We search for the strain along [0001] under uniaxial stress that brings the density of SiC (R3m) to 3.119 g/cm³, within 0.005 g/cm³, using PET-OMat-S calculations in UPET 0.3.1. Calculations are available only at -2, -1, 0, +1 and +2 %.

Starting at 0 %, the result is 3.173 g/cm³. The result so far is too high. The search continues on the side indicated by the fact that stretching a crystal usually lowers its density, with +1 % giving 3.147 g/cm³. A straight line through the last two runs reaches the target at about +2.1 %. The nearest available setting, +2 %, gives 3.121 g/cm³. With the target of 3.119 g/cm³ met within tolerance, no further run is needed. The search took three runs.

All runs so far, in chronological order:

| strain (%) | density (g/cm³) |
|---|---|
| 0 | 3.173 |
| 1 | 3.147 |
| 2 | 3.121 |